The aim is to identify, among 11 point defects in crystals that contain bismuth, a crystal whose maximum gap near the Fermi level is 1.102 eV within 0.030 eV. Calculations with r2SCAN+rVV10 in the unnamed plane-wave code are performed on one candidate at a time.

The distances to the site's neighbours of the candidates are known from previous calculations and are given below.

| candidate | crystal structure | defect | mean distance to neighbours (Å) |
|---|---|---|---|
| SnBiSbTe4 | C2/m | In-doped, cell of 42 atoms | 3.12 |
| SrAgBiSe3 | P2_1/m | Sb-doped, cell of 24 atoms | 2.90 |
| Hg3Bi2S2Cl8 | C2/m | 25% Pb | 2.83 |
| VFeBi | half-Heusler | Ta-doped, cell of 24 atoms | 2.57 |
| Bi2SeO2 | I4/mmm | Pd-doped, cell of 25 atoms | 2.53 |
| BiSb5Te6Se3 | Cm | Cd-doped, cell of 30 atoms | 2.95 |
| BaBiO3 | R-3 | Sn-doped, cell of 30 atoms | 2.07 |
| Bi2TeO2 | I4/mmm | Se-doped, cell of 25 atoms | 3.69 |
| Bi4Sb2Te8S | C2/m | Sn-doped, cell of 30 atoms | 3.06 |
| SiBi4Te7 | P-3m1 | Sn-doped, cell of 48 atoms | 3.13 |
| AgBiAsI | R3m | 25% S | 3.00 |

In point defects in crystals that contain bismuth, a larger distance to the site's neighbours has usually been associated with a smaller maximum gap near the Fermi level. This observation, limited to point defects in crystals that contain bismuth, guides the order in which candidates are examined.

The first candidate is AgBiAsI with 25% S, and its maximum gap near the Fermi level comes out at 0.569 eV. The value lies below the target. The next candidate is therefore Hg3Bi2S2Cl8 with 25% Pb, with a smaller distance to the site's neighbours of 2.83 Å, and its calculation yields 3.044 eV. A linear estimate from the last two results puts the target near a distance to the site's neighbours of 2.96 Å. Of the candidates still available, Cd-doped BiSb5Te6Se3, at 2.95 Å, is closest, and its calculation yields 0.488 eV. According to a straight line through the two most recent results, the target corresponds to a distance to the site's neighbours of about 2.92 Å. The candidate closest to this value is Sb-doped SrAgBiSe3, with 2.90 Å, and it produces 1.121 eV. The value lies within the tolerance of the target, and the crystal sought has been identified after four runs.